# Picking from films with (001) faces that contain silicon by work function

The aim is a crystal with a work function of 4.838 eV, within 0.050 eV, chosen from 13 films with (001) faces that contain silicon. Candidates are calculated one by one with r2SCAN in VASP.

Earlier calculations give me the mean nearest-neighbour distance for each candidate, as follows.

| candidate | crystal structure | film | mean nearest-neighbour distance (Å) |
|---|---|---|---|
| TiTa2Si3Ge3(001) | C2 | 20.0 Å | 2.595 |
| TiSiGe(001) | P2/c | 8.4 Å | 2.482 |
| TiSi2(001) | Cmcm | 8.9 Å | 2.462 |
| CoSi(001) | P2_13 | 11.0 Å | 2.291 |
| LaNiSi2(001) | Cmcm | 8.2 Å | 2.517 |
| CoPtSi2(001) | P2_1 | 14.1 Å | 2.337 |
| OsSi(001) | P2_13 | 9.6 Å | 2.370 |
| NiSi(001) | P2_13 | 4.5 Å | 2.271 |
| YbSi(001) | Cmcm | 7.7 Å | 2.719 |
| Nb2MoSi6(001) | C222 | 19.6 Å | 2.550 |
| TiNbSi4(001) | C2/m | 21.5 Å | 2.484 |
| PtSi(001) | Pnma | 8.9 Å | 2.397 |
| Ru2SiGe(001) | P2_1 | 4.8 Å | 2.430 |

I rely on a pattern seen earlier for films with (001) faces that contain silicon: those with a larger mean nearest-neighbour distance mostly show a smaller work function. I start with Nb2MoSi6(001), whose work function comes out at 3.883 eV. That is too low, so I turn to a crystal with a smaller mean nearest-neighbour distance: CoSi(001), at 2.291 Å. It gives 4.561 eV. Too low, then. I move to NiSi(001), whose mean nearest-neighbour distance is smaller at 2.271 Å, and get 4.804 eV. That meets the target 4.838 eV within the tolerance, so the search ends with this crystal.